**Which of the crystals of space group Cm that contain arsenic has the wanted formation energy**

The aim is to find, among 13 crystals of space group Cm that contain arsenic, one whose formation energy comes to -0.2486 eV/atom, within 0.0200 eV/atom. I ran PBEsol in GPAW for one candidate at a time. Each candidate's volume per atom is known from earlier calculations and is given in the following table.

```
candidate       volume per atom (Å³)
Al2In3As2P3                   24.181
Ga2In3Sb3As2                  29.331
Al3Ga2InAs6                   23.751
Zn3Al3SbAs2Se3                23.643
TaNb3As2N2                    13.851
GaInAs2                       25.450
K3Na3Li6As4                   25.857
GaInBiAs                      29.747
Al5In3Sb4As2P2                26.866
AlGa4As5                      23.020
Nb3AsP2                       16.061
Al3In3Sb2As2P2                26.126
Al5InAs6                      23.710
```

Earlier results show that, among crystals of space group Cm that contain arsenic, a larger volume per atom mostly goes with a higher formation energy. This guided which candidate I tried next.

For the first candidate, TaNb3As2N2, I obtained -0.7045 eV/atom.

Since the result was too low, the next candidate needed a larger volume per atom. I chose AlGa4As5, with 23.020 Å³, and got -0.3323 eV/atom.

The last two results place the target at a volume per atom of about 25.082 Å³ on a straight line. Nearest among the remaining crystals is GaInAs2 (25.450 Å³), which gave -0.2447 eV/atom.

With this result within the tolerance, the search is over after three runs, and this is the crystal I was after.